### A chosen band gap sought among crystals of space group P2/c that contain oxygen

Among 12 crystals of space group P2/c that contain oxygen, one with a band gap of 3.216 eV, within 0.090 eV, was to be found. Candidates were calculated one at a time with r2SCAN in VASP.

The table below gives the formation energy for each candidate, as obtained in earlier calculations.

| candidate | formation energy (eV/atom) |
|---|---|
| SiGeO4 | -2.338 |
| AlAgW2O8 | -2.268 |
| InAgW2O8 | -1.986 |
| Hf2SiGeO8 | -3.198 |
| NbFeO4 | -2.426 |
| NbGaO4 | -2.614 |
| LaTaO4 | -3.563 |
| LuTaO4 | -3.555 |
| YTaO4 | -3.603 |
| NbInO4 | -2.557 |
| ScTaO4 | -3.511 |
| TaNbBi2O8 | -2.249 |

The candidates were chosen with the help of earlier results for crystals of space group P2/c that contain oxygen, in which a higher formation energy mostly goes together with a smaller band gap.

1. For LaTaO4, the first candidate, the band gap came out as 4.404 eV.
2. Too high a result was obtained, and the next candidate, Hf2SiGeO8, was picked for its higher formation energy of -3.198 eV/atom. Its result is 5.578 eV.
3. Against the rule of thumb, Hf2SiGeO8 took the result further from the target. Evidently the formation energy is not the only thing that matters, and the search went on. To bring the result down, TaNbBi2O8 was taken next, as its formation energy of -2.249 eV/atom is higher. It gave 3.270 eV.

This crystal is therefore the one that was looked for, and the search was ended there.